A formation energy of -0.3553 eV/atom, within 0.0300 eV/atom, is sought among 12 crystals that contain cobalt, calculating the candidates one by one with PBE in the unnamed plane-wave code. For all candidates, the mean atomic mass is known in advance:

| candidate | structure | mean atomic mass (u) |
|---|---|---|
| Fe4Co3Pt | P4/mmm | 74 |
| Co3Au | Cu3Au type | 93 |
| Co3PtSiGe3 | Pm | 77 |
| CoNi2Cu3Rh2 | Fmm2 | 72 |
| La2FeCoSi2 | P-4m2 | 75 |
| AlCo2Ni2Si7 | Fmm2 | 38 |
| CoNiW2 | Pmmm | 121 |
| TiCo2Sn | Heusler | 71 |
| Co2Ag3 | R-3m | 88 |
| CoWSi2 | P4/mmm | 75 |
| CoPO4 | P3_121 | 26 |
| MnCoRu2 | Imm2 | 79 |

Earlier results for crystals that contain cobalt show that those with a higher mean atomic mass mostly have a higher formation energy. The choice of candidate follows this rule.

The search starts with AlCo2Ni2Si7, which gives -0.4643 eV/atom.

The result is too low, which points to a higher mean atomic mass. The next candidate is therefore TiCo2Sn, with a mean atomic mass of 71 u, and it gives -0.3661 eV/atom.

With this value inside the tolerance, the search is complete after two runs.